Here the question is which of 12 crystals that contain molybdenum gives a formation energy of −0.198 eV/atom. A deviation of 0.040 eV/atom is allowed. The formation energy is calculated candidate by candidate, using SevenNet-0 in SevenNet.

We start from known values. Earlier calculations give the mean nearest-neighbour distance of all candidates, listed here.

| candidate | mean nearest-neighbour distance (Å) |
|---|---|
| CuIrWMo (Pmm2) | 2.653 |
| TaWMo2P4 (Cm) | 2.453 |
| HfTi2MoN4 (P4mm) | 2.105 |
| WMo2N (P6_3/mmc) | 2.314 |
| VMo7 (P4/mmm) | 2.720 |
| Mo3Sn (P6_3/mmc) | 2.746 |
| TaMoC2 (P4/mmm) | 2.213 |
| NiMo (CsCl type) | 2.594 |
| AlRhMo (Pmmm) | 2.555 |
| Mo4N3 (I4/mmm) | 2.131 |
| TiTa2Nb2MoN6 (P-6) | 2.072 |
| FeNi2MoP2 (Amm2) | 2.259 |

Among crystals that contain molybdenum, a larger mean nearest-neighbour distance mostly goes with a higher formation energy. Earlier results show this. We use it to pick the next candidate.

The first candidate is NiMo. Its formation energy comes out at 0.050 eV/atom.

This lies above the target. A smaller mean nearest-neighbour distance should help. AlRhMo is taken next, with a mean nearest-neighbour distance of 2.555 Å. The result is 0.032 eV/atom.

The result is above the target. A crystal with a smaller mean nearest-neighbour distance is needed. TaWMo2P4 has a mean nearest-neighbour distance of 2.453 Å, and it gives −0.663 eV/atom.

In all, three runs were made. None of them gave the wanted crystal. By the rule that guided the search, its mean nearest-neighbour distance should be between 2.453 Å and 2.555 Å. No untried candidate has a mean nearest-neighbour distance in that range. The closest value, 0.032 eV/atom, was found for AlRhMo.